The question was what biaxial strain in the (0001) plane brings the mean nearest-neighbour distance of NiO (R-3m) to 2.0690 Å, give or take 0.0010 Å. I searched for the answer with PBEsol in GPAW. The settings available to me are 0, +1, +2 and +3 %, and nothing in between.

My first run, at 0 %, gave 2.0615 Å.

The last result was too low, and since stretching a crystal usually moves its atoms apart, +2 % was the sensible next setting. That run gave 2.0722 Å.

From a linear estimate based on the last two results, the target should lie near +1.4 %. I ran the closest available setting, +1 %, and got 2.0666 Å.

I ended without a setting that works. +1 % and +2 % are adjacent settings whose results bracket 2.0690 Å, yet both miss the tolerance. +1 % comes closest at 2.0666 Å, and interpolating linearly puts the target near +1.4 %.